The number of layers that gives SnO (P4/nmm) a chosen ionisation energy

The task is to find a number of layers for SnO (P4/nmm). At that number of layers, the ionisation energy should be 4.19 eV, within 0.03 eV. Calculations with PBEsol+D3(BJ) in GPAW answer this. The geometries were not relaxed in this step. They had been relaxed with PBE+D3(BJ) before. The settings at which a calculation may be performed are restricted to 1, 2, 3 and 4 layers.

Start at 4 layers. The result is 4.13 eV. The first run used a setting at one end of the range. Its result was too low. Only settings on one side remain. The next run uses 2 layers. It gives 4.44 eV. The results at 2 layers and 4 layers bracket the target. A run at 3 layers lies in between. It gives 4.21 eV. The target is met within the tolerance. That ends the search after three runs.

The table below lists every run. The runs appear in the order in which they were made.

| layers | ionisation energy (eV) |
|---|---|
| 4 | 4.13 |
| 2 | 4.44 |
| 3 | 4.21 |